We search 9 crystals that contain gallium for an effective electron mass of 0.54 mₑ, within 0.02 mₑ, with one PBE calculation in VASP 6.6.1 per candidate.

Previously calculated band gaps of the candidates are given in the table below.

<table>
<tr><th>candidate</th><th>structure</th><th>band gap (eV)</th></tr>
<tr><td>GaBP2</td><td>I2_12_12_1</td><td>0.91</td></tr>
<tr><td>Ga3AlAs4</td><td>P-43m</td><td>0.53</td></tr>
<tr><td>AlGaBP3</td><td>C222_1</td><td>1.23</td></tr>
<tr><td>Ga3In2AsP4</td><td>Imm2</td><td>0.64</td></tr>
<tr><td>GaNO4</td><td>P3_221</td><td>3.52</td></tr>
<tr><td>Ga6AsN5</td><td>P31m</td><td>0.82</td></tr>
<tr><td>Ga2InAsP2</td><td>Imm2</td><td>0.47</td></tr>
<tr><td>Zn2Al2GaInO8</td><td>Pm</td><td>1.82</td></tr>
<tr><td>Sc4GaInN6</td><td>C2/m</td><td>0.99</td></tr>
</table>

The choice uses the trend found earlier for crystals that contain gallium: a larger band gap mostly comes with a larger effective electron mass.

1. We start with Zn2Al2GaInO8, whose effective electron mass comes out as 0.25 mₑ.
2. Being too low, the result calls for a larger band gap. GaNO4, with 3.52 eV, gives 0.53 mₑ.

This crystal matches the target of 0.54 mₑ within tolerance and is the one sought, found after two runs.